Target entropy at 298 K of InP (zinc blende) and the corresponding share of In replaced by B

Calculations with PET-OMAD-S in UPET 0.3.1 were used to find the share of In replaced by B at which InP (zinc blende) attains an entropy at 298 K of 10.12 J/(K·mol of atoms), within 1.00 J/(K·mol of atoms). Only the values 0, 25, 50, 75 and 100 % can be sampled in the calculations.

The calculation at 75 %, the first of the series, gave 16.70 J/(K·mol of atoms). The result exceeds the target. Since one run cannot indicate the direction, a further run was made at 25 %, which yielded 27.43 J/(K·mol of atoms). The change moved away from the target. A run at 100 %, on the opposite side, gave 10.68 J/(K·mol of atoms). This result is within the tolerance, so the search was concluded.